Target formation energy: a search through crystals of space group P2/m that contain selenium

Goal: among 12 crystals of space group P2/m that contain selenium, a crystal with a formation energy of -1.190 eV/atom (within 0.040 eV/atom). Each candidate was run singly with rev-vdW-DF2 in CP2K. Values of mean nearest-neighbour distance from earlier calculations, one per candidate:

```
candidate   mean nearest-neighbour distance (Å)
HfPtTe2Se2                                2.671
HfPdSe4                                   2.600
HfPtSe4                                   2.594
ZrHfTe2Se2                                2.761
PtWSe4                                    2.550
ZrSnSe2S2                                 2.646
TaSnSe4                                   2.639
HfSnSe2S2                                 2.621
TaGaSe4                                   2.574
TiPtSe2S2                                 2.471
ZrHf3Se8                                  2.684
WSnSe4                                    2.592
```

Guide for the choice: in earlier results for crystals of space group P2/m that contain selenium, those with a larger mean nearest-neighbour distance mostly had a lower formation energy.

First candidate: TiPtSe2S2. Its formation energy came out as -0.839 eV/atom.

Above target, so the search went to PtWSe4, whose mean nearest-neighbour distance of 2.550 Å is larger. Result: -0.193 eV/atom.

The run on PtWSe4 did not follow the rule of thumb and took the result away from the target. Other factors besides the mean nearest-neighbour distance were at work. The search went on. Since the value was too high, the next candidate needed a larger mean nearest-neighbour distance. ZrHfTe2Se2, at 2.761 Å, was run and gave -1.191 eV/atom.

Its result lay within the tolerance, so this was the crystal looked for. The search ended after three runs.